Target: a uniaxial stress of 1.89 GPa for Re4As6S3 (R3m), within 0.20 GPa. Setting varied: strain along [11-20] under uniaxial stress. Method: MACE-MPA-0 in MACE. The data set covers -2, -1, +1 and +2 % and no other settings.

First run: at -2 %, -2.61 GPa. The value so far is too low. Since more stretching needs more tensile stress, the next run uses -1 %. It gives -1.29 GPa. By a straight line through the last two points, the target lies at about +1.4 %. Nearest setting: +1 %. Result: 1.22 GPa. Drawing a straight line through the last two results puts the target near +1.5 %. The closest setting we can use is +2 %. The result is 2.37 GPa. The results for +1 % and +2 % lie on either side of 1.89 GPa. No setting lies between them. Neither result is within the tolerance. The best one is +2 %, which gives 2.37 GPa. A straight line gives about +1.6 % for the target.